Search among 10 crystals of three elements for an effective electron mass of 0.12 mₑ, within 0.02 mₑ. Each effective electron mass is calculated separately, with PBEsol in VASP. Structures: relaxed first with PBE, a separate method. Below is the band gap for each candidate, taken from earlier calculations.

| candidate | structure | band gap (eV) |
|---|---|---|
| ZnSnO3 | R32 | 0.959 |
| Na3AsSe4 | P-42_1c | 0.470 |
| Rb2WO4 | spinel | 4.291 |
| Zn5TeS4 | I-4m2 | 0.835 |
| Zn3SO2 | Imm2 | 0.364 |
| Sr4Hf3O10 | I4/mmm | 3.553 |
| Pb2SO5 | C2/m | 3.073 |
| KBiO2 | R-3m | 0.856 |
| Li4AgBr5 | I4/mmm | 1.490 |
| MgZn7O8 | Pm | 0.864 |

Among crystals of three elements, earlier results link the two properties. When the band gap is larger, the effective electron mass is mostly larger. The choice follows this.

Pb2SO5 is calculated first. It gives 0.58 mₑ. Since the result is too high, the next candidate has a smaller band gap. This is Zn3SO2, with 0.364 eV. Its result: 0.11 mₑ. The result is within the tolerance. The search ends with this crystal.